Adjustment of the change in volume per atom of LiF (rock salt) through the pressure

For LiF (rock salt), the pressure is sought at which a change in volume per atom of -5.154 % is obtained, with a tolerance of 0.300 %. All runs were carried out with r2SCAN in VASP 6.6.1. Runs can be carried out at 2.5, 5, 7.5 and 10 GPa and at no other settings.

At 2.5 GPa, a value of -2.775 % is obtained. Since the value at the extreme setting used first was too high, the search was continued on the only remaining side, with 5 GPa. A value of -5.324 % was obtained. The target value, -5.154 %, is thus reached within the tolerance, and the search was stopped. An interpolation between the runs places the exact value of -5.154 % at about 4.83 GPa.